We searched 12 crystals that contain molybdenum for one with a Fermi velocity of 3.66 ×10⁵ m/s, to within 0.10 ×10⁵ m/s. Candidates were calculated one after the other with LDA in Elk 10.4.9. We did not relax the structures again. They had already been relaxed with PBE. We list below the mean atomic mass of all candidates, which is known beforehand.

```
candidate,mean atomic mass (u)
MoAs (NiAs type),85.4
MoN (NiAs type),55.0
WMo (Cmmm),139.9
MoP (NiAs type),63.5
NbW2Mo (Imm2),139.1
MoC (NiAs type),54.0
MoC (WC type),54.0
WMo (Imma),139.9
MoSiGe (I4mm),65.6
ZrW2Mo (P2/m),138.7
MoC (rock salt),54.0
WMo (R-3m),139.9
```

Earlier results for crystals that contain molybdenum show that those with a higher mean atomic mass mostly have a higher Fermi velocity. We use this to guide the choice of candidates.

The first candidate is MoN, whose Fermi velocity comes out as 6.88 ×10⁵ m/s. This is above the target, so we turned to MoC (NiAs type), whose mean atomic mass of 54.0 u is lower. Its result is 3.72 ×10⁵ m/s. This crystal is the one we were looking for, and the search ends here.